What biaxial strain in the (001) plane puts the maximum zone-centre phonon frequency without LO shift of TiSi (Cmmm) at 345.85 cm⁻¹? Within 1.00 cm⁻¹ is good enough. We try settings one by one with PBE in the unnamed plane-wave code. The choices are 0, +1.5, +3 and +4.5 %. Those are the only settings we can run.

We start at +3 %. That gives 343.51 cm⁻¹.

That's too low. One run doesn't tell us which way to go. So we try +1.5 % next. It gives 348.38 cm⁻¹. No setting hits the target. 345.85 cm⁻¹ falls between the results of +1.5 % and +3 %, which are neighbours. Both miss the tolerance. +3 % comes closest, at 343.51 cm⁻¹. Drawing a line between them, we would hit the target near +2.3 %.